At which pressure does the mean nearest-neighbour distance of CuAg2Sn (P3m1) reach 2.6922 Å, within 0.0020 Å? This was determined by r2SCAN calculations in VASP. Calculations are available only at 0, 2.5, 5 and 7.5 GPa.

At 5 GPa, the initial calculation yields 2.7060 Å. So far the value is too high. It is known that pressure usually brings the atoms closer together. The search therefore continues with 7.5 GPa, and the result is 2.6920 Å. This value meets the target within the tolerance, and the search is therefore complete.